## Selection of crystals of space group P3m1 that contain phosphorus by maximum zone-centre phonon frequency without LO shift

Among 11 crystals of space group P3m1 that contain phosphorus, one is sought whose maximum zone-centre phonon frequency without LO shift lies within 10 cm⁻¹ of 306 cm⁻¹. Candidates are calculated one after the other, using PET-OMat-S in UPET.

Earlier calculations give the bulk modulus of each candidate. They are listed below.

| candidate | bulk modulus (GPa) |
|---|---|
| Ga2InBi2P | 37.61 |
| MnCrBiP | 62.86 |
| GaIn5As3P3 | 53.34 |
| Al2BiP | 52.08 |
| In3P2N | 68.65 |
| Ga5BP6 | 83.14 |
| GaIn2Sb2P | 43.77 |
| Al2Ga6AsP7 | 75.88 |
| Al2BAs2P | 83.79 |
| ScAlP2 | 67.11 |
| Al3AsPN | 87.28 |

The choice is guided by earlier results for crystals of space group P3m1 that contain phosphorus. In these, a higher bulk modulus mostly comes with a higher maximum zone-centre phonon frequency without LO shift.

First candidate: Al2Ga6AsP7, with a maximum zone-centre phonon frequency without LO shift of 441 cm⁻¹. The result is above the target. The next candidate should have a lower bulk modulus. MnCrBiP, at 62.86 GPa, gives 327 cm⁻¹. This is too high. A crystal with a lower bulk modulus is next: GaIn5As3P3, with 53.34 GPa. It gives 313 cm⁻¹. That is close enough to 306 cm⁻¹. This crystal is the one looked for.